Using MACE-MPA-0 in MACE, I calculate the volume per atom of 10 crystals that contain niobium one at a time until one gives 16.77 Å³ within 0.20 Å³.

Below, the candidates are listed with their known mean atomic mass.

```
candidate            mean atomic mass (u)
TaNbN2 (Pc)                            75
NbV5C3N3 (P3m1)                        35
TaNb2C3 (Cm)                           67
Hf2TaNbSi4 (Pmmm)                      93
Ba3ZrNb2O9 (P4/mmm)                    56
ScNbC2 (P4/mmm)                        40
TiNb3O8 (Immm)                         38
Zr2NbGeO8 (P-4m2)                      40
NbSi2BiO8 (I-4m2)                      41
Nb8Au (I4/mmm)                        104
```

Among crystals that contain niobium, those with a higher mean atomic mass have mostly shown a larger volume per atom in earlier results. I relied on this when selecting candidates.

I start with NbV5C3N3, whose volume per atom comes out at 9.25 Å³.

To bring the value up, I pick Nb8Au, with a higher mean atomic mass (104 u), and get 18.14 Å³.

From a straight line through the last two points, the target should lie at a mean atomic mass of about 93 u. Among the remaining crystals, Hf2TaNbSi4 at 93 u is closest. It gives 16.69 Å³.

This is the crystal I was looking for.